Search over pressure for a chosen band gap in Li2TaNbO6 (Amm2)

Question: at which pressure does the band gap of Li2TaNbO6 (Amm2) reach 3.779 eV, within 0.005 eV? Answered by calculations with rSCAN in GPAW 26.7.0. Structures: relaxed with PBEsol before these calculations. Runs can be set up at 0, 5, 10 and 20 GPa. Intermediate settings are not possible.

Run 1, at 0 GPa, gives 3.883 eV. The starting setting was the end of the available range, and its value was too high. The search can move in one direction only. Next: 10 GPa, giving 3.804 eV. Same direction, further: run at 20 GPa, giving 3.779 eV. That meets the target 3.779 eV within tolerance. Search stopped after three runs.